### Searching crystals of space group I-4m2 for a given band gap

Which of 13 crystals of space group I-4m2 has a band gap of 1.99 eV, within 0.10 eV? Candidates are calculated one at a time, using HSE03 in VASP. These calculations start from structures relaxed with r2SCAN. Each candidate's mean atomic mass is listed below. No calculation is needed for it.

```
candidate	mean atomic mass (u)
MgScSe2I	70.82
LaNbGe2O8	42.09
AlIn2Bi2P	117.59
Al2Ga3As5	63.77
AlSb2As2N	72.39
AlIn2As2N	70.08
Hg5TeSe2S2	135.26
Pb5TeSe2S2	138.57
LaNbSiGeO8	38.38
Zn5TeSe2S2	67.66
Cd5Te4Se	115.14
In2BBi2P	114.90
Cd5TeSe2S2	91.17
```

Earlier results for crystals of space group I-4m2 show a trend. Those with a higher mean atomic mass mostly have a smaller band gap. This guides the choice. The opening candidate, AlIn2As2N, yields 0.00 eV. The result falls short of the target. So the search moves to a lower mean atomic mass, picking LaNbSiGeO8 (38.38 u). The result is 3.51 eV. The linear estimate calls for a mean atomic mass near 52.11 u. The closest remaining candidate is LaNbGe2O8, with 42.09 u. The result is 3.63 eV. LaNbGe2O8 breaks the rule of thumb. Its result lies further from the target. So the mean atomic mass is not all that counts. To bring the value down, Zn5TeSe2S2 is chosen for its higher mean atomic mass (67.66 u). Result: 1.97 eV. This is the crystal sought. The search ends.